**Locating a crystal with a set maximum zone-centre phonon frequency without LO shift among crystals of space group Fm-3m**

Among 11 crystals of space group Fm-3m, a maximum zone-centre phonon frequency without LO shift of 113.5 cm⁻¹, within 10.0 cm⁻¹, is sought. Each candidate is calculated in turn with PET-MAD-S 1.6 in UPET 0.3.1. Earlier calculations provide the volume per atom listed below for each candidate.

| candidate | volume per atom (Å³) |
|---|---|
| Na2TiCl6 | 24.503 |
| Li6CdCl8 | 18.548 |
| K2PbIF6 | 24.491 |
| K6I3N | 43.288 |
| K3Bi | 39.474 |
| K2TlWF6 | 19.797 |
| Cs2GaCuI6 | 37.178 |
| Nb3Al | 17.465 |
| K2AuAsCl6 | 26.862 |
| ScInAu2F6 | 14.961 |
| YTl2AuCl6 | 29.918 |

Within crystals of space group Fm-3m, earlier results show volume per atom and maximum zone-centre phonon frequency without LO shift mostly moving in opposite directions, a larger volume per atom with a lower maximum zone-centre phonon frequency without LO shift. This guides the search.

1. First candidate: K2AuAsCl6. Its maximum zone-centre phonon frequency without LO shift comes out as 292.8 cm⁻¹.
2. Too high. Next is a crystal with a larger volume per atom: K3Bi, at 39.474 Å³. It gives 113.3 cm⁻¹.

This is within the tolerance, and the search stops at this crystal after two runs.